# Value of share of Co replaced by Ru giving a required density for Co (fcc)

At which share of Co replaced by Ru does the density of Co (fcc) reach 10.995 g/cm³, within 0.200 g/cm³? Calculations with PBE in VASP answer this. No settings other than 0, 25, 50, 75 and 100 % are available for runs.

First run at 25 %: 10.094 g/cm³. This is too low, and one run does not show which way to go. A second run at 50 % gives 10.889 g/cm³. This meets the target within the tolerance. The search ends after two runs.